Among 12 crystals of three elements, which has a maximum zone-centre phonon frequency without LO shift of 493 cm⁻¹, within 20 cm⁻¹? To find out, we calculated the maximum zone-centre phonon frequency without LO shift of one candidate at a time with PET-MAD-S 1.6 in UPET 0.3.1.

Below, the candidates are listed together with their mean nearest-neighbour distance from earlier calculations.

```
candidate  structure  mean nearest-neighbour distance (Å)
Ga2InBi3        P3m1                                 2.78
HfSiO4      I4_1/amd                                 1.71
RbNa3F4         Cmmm                                 2.38
HgPbSe2       P4/mmm                                 2.99
TaNbN2        P4/mmm                                 2.20
HfWS5           I4mm                                 2.28
InTl3C3        P-6m2                                 2.21
Si2GeSn           Pm                                 2.43
ScTaP2         P-3m1                                 2.56
GaIn2S3         Immm                                 2.73
TiNbAl4         Amm2                                 2.72
ZnCdSe2         P3m1                                 2.51
```

The choice is guided by earlier results for crystals of three elements: those with a larger mean nearest-neighbour distance mostly have a lower maximum zone-centre phonon frequency without LO shift.

The first candidate is Ga2InBi3, whose maximum zone-centre phonon frequency without LO shift comes out as 181 cm⁻¹. Since the result is too low, we moved to a smaller mean nearest-neighbour distance and calculated HfWS5 (2.28 Å), obtaining 536 cm⁻¹. Fitting a straight line to the last two results gives a mean nearest-neighbour distance of about 2.34 Å for the target. The next candidate is RbNa3F4 (2.38 Å), the nearest one remaining, which gives 334 cm⁻¹. Taken together, the results so far and the rule that guided the search place the wanted crystal at a mean nearest-neighbour distance between 2.28 Å and 2.38 Å. None of the candidates not yet computed falls within this interval, so the search ends here. The closest result was obtained for HfWS5, at 536 cm⁻¹.